We used SevenNet with SevenNet-0+D3(BJ) to work out which strain along [010] under uniaxial stress gave NaTa3O8 (Pmmn) a density of 6.647 g/cm³, allowing 0.006 g/cm³ either way. Only the settings -2.4, -1.2, 0, +1.2 and +2.4 % are admissible for the calculations.

Our first try was at 0 %, which came out at 6.716 g/cm³. At this point the value was too high. We knew that stretching a crystal usually lowers its density, so we moved to +2.4 %, which gave 6.650 g/cm³. This result was close enough to the target of 6.647 g/cm³, and the search ended after two runs.